This search aims to identify, among 16 crystals of three elements, one whose shear modulus equals 79 GPa within 4 GPa. The shear modulus of each candidate is computed individually with MACE-MPA-0+D3(BJ) in MACE.

Values of the volume per atom from earlier calculations are available for all candidates and are collected below.

| candidate | structure | volume per atom (Å³) |
|---|---|---|
| Mg3H4O5 | P-3m1 | 8.3 |
| B2PN | P-6m2 | 11.6 |
| ScInO3 | Pmn2_1 | 11.3 |
| Bi4Se3S3 | C2/m | 27.0 |
| Al2TeSe | P-6m2 | 27.3 |
| ScAlO3 | R3c | 9.8 |
| RbNaS3 | Cmc2_1 | 26.9 |
| LaAlTe3 | P3m1 | 34.7 |
| MgTiO3 | R3c | 10.3 |
| Sc3InN4 | Cmmm | 11.5 |
| Zn2PbI6 | R3m | 33.7 |
| NaAgO | P4/mmm | 15.4 |
| Ca3SiS | Imma | 27.1 |
| Zr3HfO8 | Cm | 15.0 |
| InPO4 | I4_1/amd | 11.2 |
| Ge2AsP | Cm | 21.9 |

In earlier results for crystals of three elements, the volumes per atom and shear moduli mostly move in opposite directions: a larger volume per atom goes with a lower shear modulus. The search draws on this.

For ScAlO3, the first candidate, the result is 105 GPa. The result lies above the target. Moving to a larger volume per atom, the next candidate is Zr3HfO8 (15.0 Å³), which gives 46 GPa. Joining the last two results by a straight line places the target near a volume per atom of 12.1 Å³. Among the candidates left, B2PN (11.6 Å³) is the closest, and its calculation yields 50 GPa. Because the result lies below the target, the choice falls on a crystal with a smaller volume per atom, namely InPO4 (11.2 Å³). The calculated value is 62 GPa. The result lies below the target. Moving to a smaller volume per atom, the next candidate is MgTiO3 (10.3 Å³), which gives 81 GPa. The crystal thus meets the target of 79 GPa, and the search concludes.